Finding the thickness of a film with (11-20) faces that gives Li2HCl (R-3m) the wanted minimum direct gap

Here's a search for the thickness of a film with (11-20) faces at which Li2HCl (R-3m) has a minimum direct gap of 3.69 eV (tolerance 0.02 eV). All runs are PBEsol, done in VASP. Only 5, 8.3, 11.6 and 15 Å are available as settings for the runs, so intermediate values can't be checked directly.

I started at 8.3 Å and got 3.45 eV.
That falls short of the target. To find the direction, the second run is at 11.6 Å, giving 3.60 eV.
The value moved towards the target without reaching it, so 15 Å, further along, is next. It comes out at 3.69 eV.
That sits within the tolerance of the target, so no further runs are needed. Total: three runs.